Task: find the biaxial strain in the (0001) plane at which the effective hole mass of MoS2 (P6_3/mmc) reaches 0.90 mₑ, within 0.01 mₑ. Calculations with PBE in FLEUR MaX-R8.1 answer this. Structural relaxation was done separately, with PBE+D3(BJ), before these runs. The available settings are limited to -3, -2, -1 and 0 %. No other values can be run.

The search begins at 0 %, with a result of 0.71 mₑ. The opening run at the end of the available range fell short of the target. With one side excluded, -1 % is tried next. It gives 0.76 mₑ. The last two runs, joined by a straight line, meet the target at roughly -3.8 %. The next run is at -3 %: 0.90 mₑ. With this result inside the tolerance, the search ends. It took three runs.

The table gives every run from the preceding steps, ordered as they were performed.

<table>
<tr><th>strain (%)</th><th>hole mass (mₑ)</th></tr>
<tr><td>0</td><td>0.71</td></tr>
<tr><td>-1</td><td>0.76</td></tr>
<tr><td>-3</td><td>0.90</td></tr>
</table>